## A search over pressure for a chosen change in volume per atom of Pt3Sn (Cu3Au type)

To find the pressure at which Pt3Sn (Cu3Au type) had a change in volume per atom of -3.2 %, within 0.2 %, a series of LDA calculations was run in GPAW 26.7.0. Runs could be performed only at 3, 6, 9 and 12 GPa.

A first run was made at 6 GPa and gave -2.3 %. Too high a value had been obtained, and with only one run the direction was unclear. At 9 GPa, the second run gave -3.3 %. Since this fell within the tolerance, the search stopped after two runs.